Using PET-OMat-S in UPET, we calculate the formation energy of 14 crystals that contain tungsten one by one until one comes within 0.0400 eV/atom of 0.2366 eV/atom. We start from the mean nearest-neighbour distance of the candidates, which earlier calculations have already provided.

```json
[
  {"candidate": "VWC2", "structure": "P3m1", "mean nearest-neighbour distance (Å)": 1.978},
  {"candidate": "CrNi10W", "structure": "Cm", "mean nearest-neighbour distance (Å)": 2.479},
  {"candidate": "V7WN8", "structure": "P-3m1", "mean nearest-neighbour distance (Å)": 2.081},
  {"candidate": "Co3W", "structure": "P6_3/mmc", "mean nearest-neighbour distance (Å)": 2.498},
  {"candidate": "WSnTe8", "structure": "P422", "mean nearest-neighbour distance (Å)": 2.883},
  {"candidate": "FeW3", "structure": "R-3m", "mean nearest-neighbour distance (Å)": 2.696},
  {"candidate": "Nb2Cr3WN6", "structure": "Cmmm", "mean nearest-neighbour distance (Å)": 2.101},
  {"candidate": "Ta2PtWGe4", "structure": "Pm", "mean nearest-neighbour distance (Å)": 2.604},
  {"candidate": "AlW", "structure": "Cmcm", "mean nearest-neighbour distance (Å)": 2.612},
  {"candidate": "HfWS4", "structure": "P-4m2", "mean nearest-neighbour distance (Å)": 2.475},
  {"candidate": "HfWC2", "structure": "P-6m2", "mean nearest-neighbour distance (Å)": 2.145},
  {"candidate": "AgIrW2", "structure": "Pmm2", "mean nearest-neighbour distance (Å)": 2.786},
  {"candidate": "CuW", "structure": "P4/nmm", "mean nearest-neighbour distance (Å)": 2.593},
  {"candidate": "Ta3WMo2N6", "structure": "P3", "mean nearest-neighbour distance (Å)": 2.058}
]
```

To choose among the candidates, we lean on earlier results for crystals that contain tungsten. In those, a larger mean nearest-neighbour distance mostly came with a higher formation energy.

First up is AlW, with a formation energy of 0.0565 eV/atom.

Too low, so the next candidate should have a larger mean nearest-neighbour distance. We take FeW3 (2.696 Å) and get 0.1566 eV/atom.

A straight line through the last two results puts the target at a mean nearest-neighbour distance of about 2.763 Å. Of the candidates left, AgIrW2 comes nearest (2.786 Å), and it gives 0.2448 eV/atom.

The result falls inside the tolerance, so this crystal is the one we were after.